**Searching over the biaxial strain in the (001) plane for a wanted mean nearest-neighbour distance of GaIn3As2P2 (Cm)**

Here we search for the biaxial strain in the (001) plane that gives GaIn3As2P2 (Cm) a mean nearest-neighbour distance of 2.5222 Å, to within 0.0020 Å. The calculations are done with PBE, using VASP. Only the following settings are open to us for calculations: -2, -1, 0, +1 and +2 %. Any answer must come from one of these.

As a starting point we choose 0 %, and the calculation gives 2.5328 Å. Let us use what we know from physics. The current value is too high, and stretching a crystal usually moves its atoms apart. That points us toward -2 %, and the calculation gives 2.5140 Å.

If we draw a straight line through the last two results, it meets the target at roughly -1.1 %. We take the closest available setting, -1 %, and get 2.5235 Å. We have reached 2.5222 Å within the tolerance, and the search ends here.

The table below lists every run described above, in the order in which it was made.

| strain (%) | mean nearest-neighbour distance (Å) |
|---|---|
| 0 | 2.5328 |
| -2 | 2.5140 |
| -1 | 2.5235 |